## Crystals of space group C2 that contain oxygen: identification of a crystal with a target minimum direct gap

Target: a minimum direct gap of 2.21 eV, within 0.20 eV. Candidates: 16 crystals of space group C2 that contain oxygen. Method: PBE in Quantum ESPRESSO 7.5, one candidate per run.

Values of formation energy for each candidate, from earlier calculations, are listed below.

| candidate | formation energy (eV/atom) |
|---|---|
| RbLiBi2O4 | -1.34 |
| ZrSiO4 | -3.02 |
| MgSc6HfO12 | -3.29 |
| LuScSi2O7 | -3.20 |
| Zr6TiGeO16 | -3.14 |
| Zn2CdO3 | -1.25 |
| YScSi2O7 | -3.18 |
| Na2BiSbO4 | -1.41 |
| Zr3Hf3Si2O16 | -3.22 |
| Zr3Hf3Ge2O16 | -2.98 |
| Si3SnO8 | -2.41 |
| Sn3Se2O4 | -0.90 |
| Sc4Se2SO3 | -2.38 |
| Si3Ge2O10 | -2.29 |
| RbTlBi2O4 | -1.13 |
| LaNb2AlO8 | -2.81 |

The selection uses a trend from earlier results for crystals of space group C2 that contain oxygen: where the formation energy is higher, the minimum direct gap is mostly smaller.

MgSc6HfO12 is calculated first and gives 4.05 eV. Too high. Moving to a higher formation energy, the next run is Si3Ge2O10 (formation energy -2.29 eV/atom), with a result of 4.43 eV. The result for Si3Ge2O10 moved away from the target, contrary to the rule of thumb, so the formation energy is not the only factor. The search continues. Since the value is above the target, RbTlBi2O4 is chosen next for its higher formation energy of -1.13 eV/atom. It yields 2.09 eV. This crystal is the one sought, and the search ends.